Using r2SCAN in VASP, I calculated the electron affinity for one candidate at a time, to find which of 14 films that contain carbon reaches 4.16 eV within 0.10 eV. Before these calculations, the structures were relaxed with PBE. From earlier calculations, the band gap of every candidate is already known. The values are as follows.

| candidate | crystal structure | film | band gap (eV) |
|---|---|---|---|
| Si2CN4(100) | Aea2 | 13.8 Å | 4.227 |
| Si5PbC6(10-10) | P31m | 14.4 Å | 1.809 |
| Si2C(100) | Imm2 | 9.7 Å | 0.663 |
| Ge3C(11-20) | R3m | 3.7 Å | 0.591 |
| WSiC2(11-20) | R3m | 6.2 Å | 0.164 |
| Y3C2I(11-20) | P-3m1 | 7.5 Å | 0.716 |
| BaMgC2O6(11-20) | R-3m | 5.1 Å | 4.623 |
| SnC(110) | zinc blende | 9.0 Å, H-capped | 1.953 |
| Al4C3(11-20) | R-3m | 6.7 Å | 1.715 |
| SiC(10-10) | wurtzite | 8.0 Å, H-capped | 3.389 |
| Si2Ge2SnC(010) | Cm | 7.4 Å | 0.397 |
| KCaCO3F(11-20) | P-6m2 | 7.7 Å | 4.522 |
| SnCO4(100) | I-4 | 9.7 Å | 2.539 |
| SnGeSiC(11-20) | P3m1 | 7.5 Å | 0.332 |

Among films that contain carbon, a larger band gap has mostly gone together with a smaller electron affinity in earlier results, and this guided the search. The first candidate was BaMgC2O6(11-20), for which the electron affinity came out as 2.11 eV. The result being too low, the next candidate was SnC(110), which has a smaller band gap (1.953 eV). It gave 2.73 eV. Since this falls short of the target, I turned to a crystal with a smaller band gap, namely SnGeSiC(11-20) (0.332 eV), and obtained 4.40 eV. The last two results, taken on a straight line, point to a band gap of about 0.565 eV. With 0.591 eV, Ge3C(11-20) comes nearest of the remaining candidates, and its result was 4.18 eV. That result identifies the crystal I was looking for, and no further candidates were examined.